This study searches 11 crystals that contain oxygen for a formation energy of -1.841 eV/atom within 0.040 eV/atom. Each candidate is evaluated in turn with PBEsol+D3(BJ) as implemented in GPAW 26.7.0.

Previously computed values of the volume per atom are collected for all candidates in the following table.

```
candidate          volume per atom (Å³)
Na3LiO2 (Pn-3m)                    12.3
ZnSnO2 (I4mm)                      15.5
AlHO2 (Pmn2_1)                      6.9
Ba2LiBrO6 (Fm-3m)                  12.7
CdSnO2 (I4mm)                      17.4
Ag3IO (Pm-3m)                      18.1
Li2CdGeO4 (C2/m)                    9.9
KGaTeO (Pmm2)                      24.2
SrLiO2 (P4/mmm)                    12.8
Ba2NaBrO6 (Fm-3m)                  13.4
Na5Li3O4 (P-43m)                   11.6
```

Earlier results for crystals that contain oxygen indicate that those with a larger volume per atom mostly also have a higher formation energy, and this trend guides the choice of candidates.

1. The initial calculation, for Ba2LiBrO6, returns a formation energy of -1.620 eV/atom.
2. The result is above the target, so Li2CdGeO4, with a smaller volume per atom of 9.9 Å³, is calculated next and gives -1.768 eV/atom.
3. A straight line through the last two results places the target at a volume per atom of about 8.5 Å³. Of the remaining candidates, AlHO2 (6.9 Å³) comes closest and gives -2.405 eV/atom.

The search concludes without identifying a suitable crystal. The data gathered so far, together with the search criterion, place the required volume per atom in the range 6.9 Å³ to 9.9 Å³, yet no candidate still awaiting calculation lies in this range. The nearest value, -1.768 eV/atom, belongs to Li2CdGeO4.